Runs with PBEsol in Quantum ESPRESSO determine at which biaxial strain in the (11-20) plane the volume per atom of MgZnCdO3 (P-3m1) comes to 10.79 Å³, within 0.02 Å³. Runs are possible only at the following settings: -2, -1, 0, +1 and +2 %.

At 0 % the result is 10.66 Å³. So far the result is too low, and because stretching a crystal usually gives it more volume, the search moves to +1 %: 10.78 Å³. The result is within the tolerance, and the search stops.